# Sc2PBr (P4/mmm): setting the minimum optical phonon frequency through the choice of pressure

I searched for the pressure that gives Sc2PBr (P4/mmm) a minimum optical phonon frequency of 77.00 cm⁻¹, accepting a deviation of 3.00 cm⁻¹. All runs used PBE with CP2K. Runs are possible at 0, 4, 8 and 12 GPa and at no other settings.

At 0 GPa, the calculation gives 50.57 cm⁻¹. An extreme setting was used first, and the value it produced is too low. The remaining options are all on one side, so the next run is at 4 GPa, with the result 75.56 cm⁻¹. The result is within the tolerance, which ends the search after two runs.